Finding a crystal with a set shear modulus among crystals that contain aluminium

To find which of 16 crystals that contain aluminium reaches a shear modulus of 80 GPa within 4 GPa, we ran MACE-MPA-0 calculations in MACE, one candidate at a time.

From earlier calculations we had the following values of formation energy for the candidates.

\begin{tabular}{lr}
\hline
candidate & formation energy (eV/atom) \\
\hline
Cr4AlAuS8 (F-43m) & -0.701 \\
Sc4AlIn3N8 (Pm) & -0.972 \\
Al8CoNiIr2 (C222) & -0.570 \\
AlBAsN (P3m1) & -0.586 \\
Al2Ga3Bi2As3 (R3m) & -0.150 \\
YSc2AlN4 (P1) & -1.582 \\
LaMg2Al3 (P6/mmm) & -0.203 \\
Al3CoCu3 (R3m) & -0.141 \\
Al4B2O (Cm) & -0.386 \\
Hf2Al3Pd (R-3m) & -0.639 \\
AlGa3Bi3As (Pmm2) & -0.047 \\
ZrHfAl4O10 (Amm2) & -3.279 \\
Al6GaInB4As12 (P1) & -0.101 \\
Ti2NbAl3 (P-3m1) & -0.267 \\
Al5Co2PtRu2 (P4mm) & -0.714 \\
NbAlMo2 (Heusler) & -0.040 \\
\hline
\end{tabular}

Earlier results had shown that, for crystals that contain aluminium, the formation energy and shear modulus mostly move in opposite directions, a higher formation energy going with a lower shear modulus. This informed the choice.

A first calculation for NbAlMo2 gave 17 GPa.

This was too low, so a crystal with a lower formation energy came next: YSc2AlN4, whose formation energy is -1.582 eV/atom. It gave 112 GPa.

The last two results, on a straight line, pointed to a formation energy of about -1.063 eV/atom. Among those left, Sc4AlIn3N8 (-0.972 eV/atom) was nearest. Its result was 110 GPa.

Too high. The next candidate, LaMg2Al3, had a higher formation energy of -0.203 eV/atom and came out at 38 GPa.

From a linear estimate through the last two results, the target lay near a formation energy of -0.652 eV/atom. Of the candidates left, Hf2Al3Pd came closest with -0.639 eV/atom. It gave 81 GPa.

The target was met by Hf2Al3Pd at 81 GPa.